We searched among 10 crystals that contain gallium for one with a minimum optical phonon frequency of 47 cm⁻¹, within 3 cm⁻¹, calculating the minimum optical phonon frequency of one candidate at a time with PBEsol in VASP 6.6.1. Before the search, we gathered the volume per atom of each candidate from earlier calculations:

| candidate | structure | volume per atom (Å³) |
|---|---|---|
| Ga3InSb4 | Amm2 | 30.10 |
| ScTaAlGa | Pmm2 | 17.07 |
| LiGaC | P6_3/mmc | 12.09 |
| Ga2InB2P5 | I-4m2 | 17.20 |
| GaCu2Ag | F-43m | 13.57 |
| LuGaO3 | R3c | 11.10 |
| Ga4AsP3 | P-4m2 | 20.70 |
| AlGa3Sb2As2 | P-4m2 | 25.75 |
| Ga5As3P2 | Cm | 21.59 |
| Sc2AlGa3N6 | P2/m | 9.90 |

Among crystals that contain gallium, earlier results showed that the minimum optical phonon frequency was mostly lower where the volume per atom was larger. The search followed this trend.

We began with Ga4AsP3 and obtained 74 cm⁻¹. Since the last result was too high, a candidate with a larger volume per atom was taken. For AlGa3Sb2As2 (25.75 Å³), 48 cm⁻¹ was obtained. The value was close enough to 47 cm⁻¹, and the search stopped with this crystal.